At which biaxial strain in the (001) plane does the density of IrO2 (rutile) reach 12.01 g/cm³, within 0.04 g/cm³? This was determined by PBEsol calculations in the unnamed code. The setting may take the values -2.4, -1.2, 0, +1.2 and +2.4 % and no others.

A first calculation at +2.4 % gives a value of 11.44 g/cm³.

So far the value is too low. It is known that stretching a crystal usually lowers its density. The search therefore continues with +1.2 %, and the result is 11.62 g/cm³.

From a linear estimate based on the last two runs, about −1.4 % is expected to give the target. The calculation is therefore run at −1.2 % and returns 12.01 g/cm³.

This agrees with the target of 12.01 g/cm³ within the tolerance, and the search ends after three runs.

For reference, the runs are summarised below in the order of their execution.

| strain (%) | density (g/cm³) |
|---|---|
| 2.4 | 11.44 |
| 1.2 | 11.62 |
| −1.2 | 12.01 |